Which of 11 crystals that contain zinc has an effective electron mass of 0.12 mₑ, within 0.01 mₑ? The effective electron mass is calculated for one candidate at a time with HSE06 in VASP.

Previous calculations give the following minimum direct gaps for the candidates.

| candidate | structure | minimum direct gap (eV) |
|---|---|---|
| ZnSiN2 | Pna2_1 | 5.190 |
| ZnHgSeS | P3m1 | 1.227 |
| ZnPbP2 | I-42d | 0.569 |
| Mg2ZnCdSe4 | I-42m | 2.658 |
| ZnS | zinc blende | 3.303 |
| MgZnSe2 | Pmc2_1 | 2.942 |
| ZnTe | zinc blende | 2.167 |
| ZnSiSbP | I2_12_12_1 | 1.110 |
| MgZn2CdS4 | I-42m | 3.192 |
| Na2ZnSnSe3S | Cm | 1.694 |
| HfZnN2 | R-3m | 3.844 |

In earlier results for crystals that contain zinc, the minimum direct gap and the effective electron mass mostly rise together, so that a larger minimum direct gap tends to accompany a larger effective electron mass. This informs the choice of candidate. For the first candidate, MgZnSe2, the effective electron mass comes out as 0.17 mₑ. Since the value exceeds the target, the next candidate has a smaller minimum direct gap. This is ZnTe (2.167 eV), which yields 0.12 mₑ. This is the crystal that was sought, and the search ends here.